**TaMo5 (Cmmm): density against biaxial strain in the (001) plane**

Aim: find the biaxial strain in the (001) plane at which TaMo5 (Cmmm) has a density of 11.283 g/cm³, within 0.030 g/cm³. Method: EAM, run in LAMMPS. No setting other than -1, 0, +1 and +2 % can be run.

The first run, at 0 %, gives 11.471 g/cm³. The value so far is too high. Since stretching a crystal usually lowers its density, the next setting is +1 %, on the side this points to. It gives 11.337 g/cm³. The last step went the right way but not far enough. Next is +2 %, which gives 11.202 g/cm³. The search ends without a match. +1 % and +2 % are neighbours among the available settings, and their results bracket 11.283 g/cm³, yet both fall outside the tolerance. The closer one is +1 %, with 11.337 g/cm³. Linear interpolation puts the target at about +1.4 %.

Each run is listed below in the order it was done.

```json
[
  {"strain (%)": 0, "density (g/cm³)": 11.471},
  {"strain (%)": 1, "density (g/cm³)": 11.337},
  {"strain (%)": 2, "density (g/cm³)": 11.202}
]
```